For 8 crystals of space group P3m1 that contain iridium, the density of states near the Fermi level is computed candidate by candidate with PBE in CP2K until one reaches 1.06 states/eV per atom within 0.03 states/eV per atom. The following table lists the known mean atomic mass of each candidate.

| candidate | mean atomic mass (u) |
|---|---|
| NiIrRu2 | 113.3 |
| Al3CoNiIr | 65.1 |
| Pt2IrMo3Si3 | 106.1 |
| CoIrRuSi6 | 57.9 |
| Ni2Pt2IrSi4 | 90.2 |
| Al3CuIr | 67.3 |
| TiAlIr | 89.0 |
| Al3CuIrMo3 | 78.1 |

Candidates are ordered using a trend found earlier for crystals of space group P3m1 that contain iridium, in which a higher mean atomic mass mostly goes with a higher density of states near the Fermi level.

Initial candidate: Pt2IrMo3Si3, with 0.42 states/eV per atom. The last value lies below the target. Moving to a higher mean atomic mass, NiIrRu2 (113.3 u) is calculated, and 1.05 states/eV per atom is obtained. This is the crystal that was sought, and the search ends.